Which of these 11 crystals that contain sulfur has a band gap of 0.321 eV, within 0.080 eV? I answered this with PBEsol calculations in the unnamed code, one candidate after another. The mean atomic mass is already known for every candidate and is listed below.

```
candidate          mean atomic mass (u)
Zn6SeS5 (P-4m2)                    52.6
CoS (NiAs type)                    45.5
BaCu2S2 (I4/mmm)                   65.7
NaMgAlS3 (C2/c)                    28.4
CuCSN (P6_3mc)                     30.4
Pb3Te2S (Cmmm)                    151.5
Na2In3AgS6 (C2/m)                  57.6
NiWS4 (P2/c)                       61.8
ZnHg2SeS2 (P1)                    101.6
Hg3Te2S (P3m1)                    148.2
ZnS2O5 (Pbcn)                      26.2
```

Earlier results for crystals that contain sulfur show that those with a higher mean atomic mass mostly have a smaller band gap. I use this to guide the choice.

My first calculation is for NaMgAlS3. The result is 2.008 eV.

To bring the value down I go to a higher mean atomic mass: ZnHg2SeS2 at 101.6 u gives 0.000 eV.

The value falls short, so the next candidate is BaCu2S2, with the lower mean atomic mass of 65.7 u. I get 0.356 eV.

This crystal meets the target within the tolerance, and I stopped after three runs.